## Finding the biaxial strain in the (001) plane that gives Na2GeO3 (Cmc2_1) a chosen volume per atom

The question is which biaxial strain in the (001) plane gives Na2GeO3 (Cmc2_1) a volume per atom of 14.225 Å³, with a tolerance of 0.020 Å³. Runs with PBEsol in Quantum ESPRESSO settle it. The calculations cover only the settings 0, +0.75, +1.5 and +2.25 %.

The search opens with a run at +2.25 %. It yields 14.367 Å³.

The value so far is too high. Since stretching a crystal usually gives it more volume, the next run moves to +0.75 %, which gives 14.108 Å³.

A straight line through the last two runs reaches the target at about +1.43 %. The nearest available setting is +1.5 %, and it gives 14.236 Å³.

The result is close enough to the target of 14.225 Å³, so no further run is needed.